Which of 10 crystals of space group P6_3/mmc has a density of 14.1 g/cm³, to within 0.3 g/cm³? We calculate the density with MACE-MPA-0 in MACE, one candidate at a time. For each candidate the mean atomic mass is known in advance, as shown in the following table.

```
candidate  mean atomic mass (u)
ZnAg3                     97.25
MnNiGe                    62.09
In2Cd2O5                  59.38
Ta2Sn                    160.20
Na3As                     35.97
Mg2AlInO5                 30.05
TaB2                      67.52
GaCuSe2                   72.80
Hf2RuC                   117.52
Ru2C3                     47.63
```

Among crystals of space group P6_3/mmc, a higher mean atomic mass has mostly gone together with a higher density in earlier results, and we use this to choose.

1. We calculate MnNiGe first and obtain 7.9 g/cm³.
2. That is too low, so next we take a crystal with a higher mean atomic mass: Hf2RuC, whose mean atomic mass is 117.52 u. It gives 12.9 g/cm³.
3. Too low. The next candidate, Ta2Sn, has a higher mean atomic mass (160.20 u) and gives 14.0 g/cm³.

This is the crystal we were looking for, and the search ends here.